Goal: a mean nearest-neighbour distance of 2.483 Å for Si4GeSn (I-4m2), within 0.002 Å, by adjusting the biaxial strain in the (001) plane. All runs use GFN1-xTB in tblite. In this workflow I am limited to the settings 0, +1.5, +3 and +4.5 %.

The run at 0 % comes first and gives 2.447 Å. So far the result has been too low. Stretching a crystal usually moves its atoms apart, which is why I chose +3 % for the next run. The result was 2.471 Å. The straight line through the last two results crosses the target at about +4.5 %. At the nearest setting, +4.5 %, I get 2.484 Å. The value is within the tolerance, which completes the search in three runs.

All runs described so far are summarized below, listed in the order they were made.

```
strain (%)  mean nearest-neighbour distance (Å)
0                                         2.447
3                                         2.471
4.5                                       2.484
```